Of 13 crystals that contain antimony, the one whose minimum direct gap equals 0.4 eV to within 0.1 eV is to be identified. Calculations are done singly, with r2SCAN using the unnamed plane-wave code.

The table below lists the volume per atom of the candidates, taken from previous calculations.

\begin{tabular}{lr}
\hline
candidate & volume per atom (Å³) \\
\hline
Al4SbAsP2 (R3m) & 23.17 \\
Al3SbAsP (P3m1) & 24.12 \\
AlGa3Sb4 (P-4m2) & 28.99 \\
LiSbS3 (R3c) & 20.20 \\
Al4SbAsP2 (Cm) & 23.15 \\
BaSb2O6 (P-31m) & 15.83 \\
PbSbS2Br (C2/m) & 29.05 \\
ZnSb (Pbca) & 24.45 \\
ZnSnSb2 (I-42d) & 31.54 \\
Al3In3Sb5As (Pmm2) & 30.98 \\
SrCaSb (I4/mmm) & 34.59 \\
AlGa2Sb2As (C222\_1) & 26.79 \\
Al2SbAs (Pmn2\_1) & 26.00 \\
\hline
\end{tabular}

Earlier results for crystals that contain antimony show that those with a larger volume per atom mostly have a smaller minimum direct gap. This trend guides the choice of candidates here.

1. The search began with PbSbS2Br. Its minimum direct gap came out as 1.6 eV.
2. The value lies above the target. The next calculation was for SrCaSb, which has a larger volume per atom (34.59 Å³), and the result was 0.4 eV.

The result matches the target of 0.4 eV, so this is the crystal that was looked for. The search took two runs.